**Searching among crystals of space group P3m1 for a given band gap**

The task is to find, among 12 crystals of space group P3m1, a crystal with a band gap of 2.14 eV, to within 0.09 eV. Each candidate is calculated separately with WC in GPAW. The crystal structures were relaxed beforehand with PBE, a different method from the one used for these values.

Each candidate comes with a known mean atomic mass, as listed here.

\begin{tabular}{lr}
\hline
candidate & mean atomic mass (u) \\
\hline
Hf2GeSn & 137.08 \\
TaNbCN & 74.97 \\
Ga3AlN4 & 36.52 \\
Zn2SeS & 60.45 \\
Ni2Ir2SiGe & 100.42 \\
HfSiC2 & 57.65 \\
Ga2InB3N6 & 30.89 \\
TiSiC2 & 24.99 \\
MgHgO2 & 64.22 \\
CsRbGeF6 & 45.00 \\
Ta2Si3C5 & 50.62 \\
ZrSiC2 & 35.83 \\
\hline
\end{tabular}

Among crystals of space group P3m1, a higher mean atomic mass has mostly gone with a smaller band gap in earlier results. This helps us decide which candidate to try.

We start the search with HfSiC2 and obtain 1.04 eV. We are below the target, so the next crystal should have a lower mean atomic mass. Ga3AlN4 fits, with 36.52 u, and gives 2.18 eV. The result lies within the tolerance, so we have found the crystal we wanted after two runs.